# The share of Au replaced by Co that gives Au (fcc) a chosen volume per atom

Calculations with PBE, run in VASP 6.6.1, were used to find the share of Au replaced by Co that brings the volume per atom of Au (fcc) to 12.650 Å³, allowing a deviation of 0.400 Å³. For this question the available runs cover 0, 25, 50, 75 and 100 % only.

Starting at 50 %, the calculation gives 14.587 Å³.

Since the result is too high and one run cannot indicate the direction, 100 % is tried next, with the result 10.841 Å³.

A straight line through the last two runs reaches the target at about 76 %. The nearest available setting is 75 %, which gives 12.689 Å³.

This meets the target of 12.650 Å³ within the tolerance, and the search is complete.